Identification of a crystal with a prescribed density of states near the Fermi level among crystals of space group Imm2

A density of states near the Fermi level of 0.194 states/eV per atom, within 0.020 states/eV per atom, is sought among 11 crystals of space group Imm2. For this purpose, the candidates are calculated individually with ABINIT 10.8.3 at the PBE level. Known values of the mean atomic mass are collected for every candidate in the table below.

```
candidate	mean atomic mass (u)
TiTaN2	64
SrAl2In2	74
Si2GeC3	27
Ga2SbAsP2	66
TiTaS2	73
LaZnCu	89
Si4Ge3C3	37
Si4GeSnC4	35
CaAl2In2	65
HfSi2C3	45
TaCrN2	65
```

Earlier results for crystals of space group Imm2 show that those with a higher mean atomic mass mostly have a higher density of states near the Fermi level. This was used to guide the choice of candidates. Starting with Si4GeSnC4, a value of 0.097 states/eV per atom is obtained. This result is too low, so a crystal with a higher mean atomic mass is taken next: Si4Ge3C3, with a mean atomic mass of 37 u. It gives 0.195 states/eV per atom. This is within the tolerance of the target, 0.194 states/eV per atom, and this crystal is therefore identified as the one sought. The search ended after two runs.